Screening films with (110) faces that contain phosphorus for a target surface energy

The question is which of 12 films with (110) faces that contain phosphorus has a surface energy of 0.70 J/m², within 0.03 J/m². The surface energy is calculated for one candidate at a time, with r2SCAN in the unnamed code.

The table below gives the mean nearest-neighbour distance for each candidate. These values come from earlier calculations.

| candidate | crystal structure | film | mean nearest-neighbour distance (Å) |
|---|---|---|---|
| WP2(110) | C2/m | 8.7 Å | 2.3700 |
| GaP(110) | zinc blende | 17.5 Å | 2.3446 |
| Sr2SnBiP2(110) | P4mm | 9.4 Å | 2.6821 |
| Au2PbP2(110) | Cmcm | 12.7 Å | 2.4040 |
| GaInP2(110) | Pmn2_1 | 3.6 Å | 2.3188 |
| YPO4(110) | I4_1/amd | 7.3 Å | 1.6669 |
| InP(110) | zinc blende | 8.4 Å | 2.5299 |
| In3AsP2(110) | P4mm | 11.3 Å | 2.5776 |
| In2AsP(110) | I-42d | 12.9 Å | 2.5629 |
| CuP2(110) | P2_1/c | 10.6 Å | 2.2244 |
| LaIrP(110) | I4_1md | 4.4 Å | 2.4552 |
| ScAl2GaP4(110) | P4/mmm | 10.3 Å | 2.4768 |

Earlier results for films with (110) faces that contain phosphorus show a pattern. Those with a larger mean nearest-neighbour distance mostly have a lower surface energy. This guides our choice among them.

In2AsP(110) is the first candidate. It gives a surface energy of 0.65 J/m².

The value is too low. We therefore choose a crystal with a smaller mean nearest-neighbour distance. That crystal is InP(110), with 2.5299 Å. It gives 0.71 J/m².

The result lies within the tolerance. So this is the crystal sought.